How biaxial strain in the (0001) plane controls the mean nearest-neighbour distance of Pb5Te2Se3 (R-3m)

For Pb5Te2Se3 (R-3m), the mean nearest-neighbour distance depends on biaxial strain in the (0001) plane. Which value gives 3.1744 Å, within 0.0010 Å? rev-vdW-DF2 calculations in CP2K decide. Only a limited set of settings is available. It consists of -2.4, -1.6, -0.8 and 0 %.

First try: 0 %. This gives 3.1822 Å. Here the result is too high. It is known that stretching a crystal usually moves its atoms apart. Following this, we try −0.8 %. It yields 3.1745 Å. Close enough. The target of 3.1744 Å is reached, and the search ends after two runs.